Using the unnamed code with r2SCAN, we searched for the share of Ba replaced by Sr that brought the maximum zone-centre vibration frequency of BaPtSb (P-6m2) to 195 cm⁻¹, within a tolerance of 1 cm⁻¹. Only the settings 0, 33.3, 66.7 and 100 % were available for the calculations.

A first calculation was performed at 33.3 % and yielded 189 cm⁻¹. The first value was too low. To find the direction of change, a run at 0 % was added, yielding 181 cm⁻¹. A linear estimate from the last two runs placed the target near 58 %. The run at 66.7 %, the closest available setting, yielded 194 cm⁻¹. This value fell within the tolerance, so the search was concluded after three runs.

Each run reported above appears in the table below, listed in the order in which it was made.

| share replaced (%) | max. vibration at Γ (cm⁻¹) |
|---|---|
| 33.3 | 189 |
| 0 | 181 |
| 66.7 | 194 |